Which of the crystals of space group Pmm2 has the mean nearest-neighbour distance I want?

I had 8 crystals of space group Pmm2 and wanted one with a mean nearest-neighbour distance of 2.67 Å, give or take 0.02 Å. Using optB86b-vdW in VASP, I calculated the mean nearest-neighbour distance for one candidate after another. The mean atomic mass is already known for all candidates, as listed here:

```
candidate   mean atomic mass (u)
ZrHfTi2N4                  52.68
FeCoNi2                    58.04
VWC2                       64.70
TiVCu2                     56.48
Ca2TiSnO6                  34.27
TiNbCu2                    66.97
TaCd2SbAs4                103.40
TiTaCu2                    88.98
```

For crystals of space group Pmm2, earlier results show a clear tendency: a higher mean atomic mass mostly comes with a larger mean nearest-neighbour distance. I let this guide the choice.

1. The search opens with ZrHfTi2N4, whose mean nearest-neighbour distance turns out to be 2.18 Å.
2. Falling short of the target, I turned to a crystal with a higher mean atomic mass, TiTaCu2 at 88.98 u. It gives 2.70 Å.
3. That is too high, so next comes a crystal with a lower mean atomic mass: TiNbCu2, with 66.97 u. It gives 2.68 Å.

That value is what I was looking for, so the search ends with this crystal.